The aim is to find, among 15 crystals of space group P4/mmm, a crystal whose Fermi velocity comes to 6.1 ×10⁵ m/s within 0.3 ×10⁵ m/s. The Fermi velocity of one candidate at a time is calculated with LDA in CP2K.

The table below shows the mean nearest-neighbour distance of every candidate, as known from earlier calculations.

| candidate | mean nearest-neighbour distance (Å) |
|---|---|
| ScAgO2 | 2.140 |
| ZrAlC2 | 2.183 |
| CdSnTeSe | 2.947 |
| ScInP2 | 2.646 |
| CoNiSi2 | 2.372 |
| Al2CoAg | 2.514 |
| Al3Co | 2.493 |
| Al2NiCu | 2.467 |
| TiAlN2 | 2.045 |
| ZnFeO2 | 2.091 |
| MgIn | 3.135 |
| TiGa | 2.747 |
| MgPbBi2 | 3.261 |
| ZnPbSeS | 2.757 |
| ZnPbBi2 | 3.179 |

Since earlier results for crystals of space group P4/mmm show that those with a larger mean nearest-neighbour distance mostly also have a higher Fermi velocity, the mean nearest-neighbour distance served as a guide in choosing the next candidate. A first calculation, for ZnPbSeS, returns 7.7 ×10⁵ m/s. To bring the value down, the search turns to Al2CoAg, which has a smaller mean nearest-neighbour distance of 2.514 Å. Its result is 6.0 ×10⁵ m/s. This crystal is the one that was looked for, and the search stopped here.